The aim was to find the thickness of a film with (100) faces that brings the mean nearest-neighbour distance of Hf3Ti2N5 (C2/m) to 2.0923 Å, within 0.0070 Å. I calculated it with PET-MAD-S 1.6 in UPET 0.3.1. Calculations are possible at 4.5, 9.1, 13.6 and 18.2 Å only, and at no other setting.

The first run, at 18.2 Å, gives 2.1345 Å. My first run used a setting at one end of the range, and its value came out too high. That leaves only the settings on one side, so I ran 9.1 Å next. It gives 2.0971 Å. That result lies close enough to the target of 2.0923 Å, and the search stops after two runs.